We want to find the strain along a shortest lattice vector under uniaxial stress at which Sb2S3 (single layer) attains an ionisation energy of 6.237 eV, to within 0.003 eV. This is done with a series of calculations using HSE06@PBE in GPAW. Before these calculations, the crystal structures had been relaxed with a different method, namely PBE. Runs can be made at -1.6, -0.8, 0, +0.8 and +1.6 %, but not at values in between or beyond these.

The first run, at +0.8 %, gives 6.231 eV. This is too low, and a single run does not tell us which way to move, so a second run is made at +1.6 %. It gives 6.238 eV. The result is close enough to the target value of 6.237 eV to fall within the tolerance, and the search is complete after two runs.